At which biaxial strain in the (001) plane does the minimum optical phonon frequency of CoNiSi4 (P4/mmm) come to 212 cm⁻¹, within 1 cm⁻¹? I used PET-MAD-S 1.6 calculations in UPET to find out. Only the settings -2, -1, 0, +1 and +2 % are open to calculation here.

My first run was at -1 %, and the result is 203 cm⁻¹.

That is too low, and one run does not show which way to go, so I made a second run at -2 %. It gives 212 cm⁻¹.

I accepted this value, since it lies within the tolerance, and made no further runs.